Zr2AlC (P6_3/mmc): work function as a function of thickness of a film with (10-10) faces

The question addressed was at what thickness of a film with (10-10) faces the work function of Zr2AlC (P6_3/mmc) would be 3.174 eV, with a tolerance of 0.020 eV. It was answered by a series of PBE calculations in SIESTA. Structural relaxation had been carried out separately, with PBEsol, prior to these calculations. No settings other than 5.7, 8.5, 11.4 and 14.2 Å could be used for the runs.

The first run, at 14.2 Å, gave 3.082 eV. Since the first run already lay at an end of the range and fell below the target, the remaining choices lay on a single side. The search moved to 8.5 Å, where the result was 3.173 eV. This met the target of 3.174 eV within the tolerance, and no further runs were made.